For HfSiO4 (F-43m), the biaxial strain in the (001) plane was sought at which the minimum direct gap equals 5.758 eV to within 0.006 eV, using CP2K 2026.2 with PBEsol. Runs can be carried out at -2.25, -1.5, -0.75 and 0 % and at no other settings.

Starting at −1.5 % gave 5.715 eV. As the result lies below the target and the trend is not yet known, a second point was calculated at −2.25 %, with the result 5.654 eV. A linear estimate from the last two results places the target near −0.97 %. The closest available setting is −0.75 %, which gave 5.755 eV. With this result inside the tolerance, the search was concluded after three runs.

The following table collects every run described in this section, ordered as they were made.

```
strain (%)  minimum direct gap (eV)
−1.5                          5.715
−2.25                         5.654
−0.75                         5.755
```